Tuning the lattice parameter a of TaNbP2 (Cm) through the pressure

The goal is to find the pressure at which the lattice parameter a of TaNbP2 (Cm) comes to 11.76 Å, give or take 0.01 Å. The tool for this is PBE, run in VASP. The calculations could be run only at 0, 3, 6 and 12 GPa.

A first run at 0 GPa returns 11.90 Å. The value stands too high at this point. Because pressure usually shortens the lattice parameters, the right move is clear. The search goes to 6 GPa. There it finds 11.76 Å. The value falls within the tolerance. With two runs, the search is complete.